Among 11 crystals that contain nitrogen, we looked for a crystal whose mean nearest-neighbour distance came to 2.125 Å, to within 0.030 Å, running LDA in SIESTA 5.4.2 for one candidate at a time.

This was the mean atomic mass we already knew for each candidate:

| candidate | structure | mean atomic mass (u) |
|---|---|---|
| BiSbAsN | R3m | 104.92 |
| Ta2CN | C2/m | 96.98 |
| In4PN3 | P-43m | 66.53 |
| YSc3In2P3N3 | C2/m | 49.03 |
| Si2Ge3SnN8 | P1 | 36.06 |
| Sc2AlN3 | C2/m | 26.49 |
| AlB2PN2 | I-4m2 | 17.93 |
| AuBiNCl | R3m | 113.85 |
| V4CN3 | Cmmm | 32.23 |
| YGa5N6 | P-3m1 | 43.46 |
| HfTiN2 | R3m | 63.59 |

Earlier work on crystals that contain nitrogen had shown that a higher mean atomic mass mostly meant a larger mean nearest-neighbour distance, so we chose accordingly.

The first candidate was AlB2PN2, and its mean nearest-neighbour distance came out as 1.753 Å.

Since the result was below the target, we moved to a higher mean atomic mass and took In4PN3 (66.53 u), which gave 2.227 Å.

We drew a straight line through the last two points, which hit the target at a mean atomic mass of about 56.07 u. The closest remaining candidate was YSc3In2P3N3 (49.03 u), and it came out at 2.200 Å.

To bring the value down, the next pick had a lower mean atomic mass. It was Si2Ge3SnN8, whose mean atomic mass was 36.06 u, and the result was 1.788 Å.

The linear estimate from the last two results gave a mean atomic mass of about 46.67 u for the target. Nearest among the rest was YGa5N6, at 43.46 u, with a result of 2.147 Å.

That matched the target of 2.125 Å, and the search ended after five runs.